Screening crystals that contain lithium for a target band gap

Target: a band gap of 4.888 eV, within 0.100 eV. Candidates: 11 crystals that contain lithium. Method: vdW-DF-cx in SIESTA 5.4.2, one candidate at a time. Earlier calculations provide the formation energy for all candidates, as listed here.

| candidate | formation energy (eV/atom) |
|---|---|
| LiW6Se8 (R-3) | −0.38 |
| Li2O (antifluorite) | −1.94 |
| LiTaS3 (R3c) | −1.24 |
| LiNbSe2O7 (Cmcm) | −1.53 |
| LiSnBi (half-Heusler) | −0.09 |
| Na3LiH4 (Pm-3m) | −0.31 |
| LiBiSO (P4/nmm) | −1.26 |
| LiTiAlPd (F-43m) | −0.55 |
| Li2SnPbS5 (P3m1) | −0.71 |
| K2Li2SeS (Imma) | −1.42 |
| Li2InPd (F-43m) | −0.44 |

In earlier results for crystals that contain lithium, the formation energy and the band gap mostly move in opposite directions. A higher formation energy points to a smaller band gap. This guides the search.

The first candidate is LiNbSe2O7. Its band gap comes out as 2.314 eV.

Too low. We pick a candidate with a lower formation energy, Li2O (−1.94 eV/atom). The result is 4.867 eV.

This crystal is the match. The search took two runs.